**Tuning the density of BaHfN2 (R3m) by biaxial strain in the (0001) plane**

For BaHfN2 (R3m), we look for the biaxial strain in the (0001) plane that gives a density of 7.107 g/cm³, accepting a deviation of 0.030 g/cm³. The runs are done with VASP at the PBEsol level. In this protocol, the allowed settings are fixed to -2.4, -1.2, 0, +1.2 and +2.4 %. Intermediate settings cannot be run.

At 0 %, the first calculation gives 7.370 g/cm³.
Known from physics: stretching a crystal usually lowers its density. With the current value too high, the search moves to +1.2 % and obtains 7.242 g/cm³.
A straight line through the two latest points gives about +2.5 %. We run the nearest available setting, +2.4 %, and get 7.120 g/cm³.
With this, the target of 7.107 g/cm³ is met within the tolerance, and the search stops.

The table that follows records each run in turn, in the order of execution.

```
strain (%)  density (g/cm³)
0                     7.370
1.2                   7.242
2.4                   7.120
```